Which of 14 crystals that contain selenium has a maximum zone-centre phonon frequency without LO shift of 173.74 cm⁻¹, within 10.00 cm⁻¹? We calculate the maximum zone-centre phonon frequency without LO shift for one candidate at a time, with GFN1-xTB in tblite 0.8.0. Earlier calculations supply one number per candidate: its volume per atom. The table gives these numbers.

```json
[
  {"candidate": "ZrW3Se8", "structure": "P-6m2", "volume per atom (Å³)": 20.06},
  {"candidate": "TiSe", "structure": "WC type", "volume per atom (Å³)": 17.97},
  {"candidate": "NbMo3Se4S4", "structure": "P3m1", "volume per atom (Å³)": 18.16},
  {"candidate": "TiWMo2Se8", "structure": "P-6m2", "volume per atom (Å³)": 19.51},
  {"candidate": "NbWMo2Se8", "structure": "P3m1", "volume per atom (Å³)": 19.02},
  {"candidate": "CdPb4Se5", "structure": "I-4m2", "volume per atom (Å³)": 35.52},
  {"candidate": "WMoSe2S2", "structure": "P-6m2", "volume per atom (Å³)": 18.21},
  {"candidate": "TaW3SeS7", "structure": "P3m1", "volume per atom (Å³)": 17.13},
  {"candidate": "HfW3Se4S4", "structure": "P-6m2", "volume per atom (Å³)": 18.87},
  {"candidate": "ZnPb3Te3Se", "structure": "P4/mmm", "volume per atom (Å³)": 27.94},
  {"candidate": "W2Se3S", "structure": "P-6m2", "volume per atom (Å³)": 18.33},
  {"candidate": "WMoSe2S2", "structure": "P3m1", "volume per atom (Å³)": 18.27},
  {"candidate": "GaW4Se8", "structure": "F-43m", "volume per atom (Å³)": 19.92},
  {"candidate": "WMoSe4", "structure": "Pmmn", "volume per atom (Å³)": 19.33}
]
```

Among crystals that contain selenium, a larger volume per atom mostly goes with a lower maximum zone-centre phonon frequency without LO shift, according to earlier results. The search uses this to pick the next candidate. WMoSe2S2 (P3m1) comes first. It gives 414.78 cm⁻¹. The result is above the target. We turn to a crystal with a larger volume per atom: ZnPb3Te3Se, at 27.94 Å³. Its result is 167.59 cm⁻¹. This crystal is the one that was sought, and the search stops.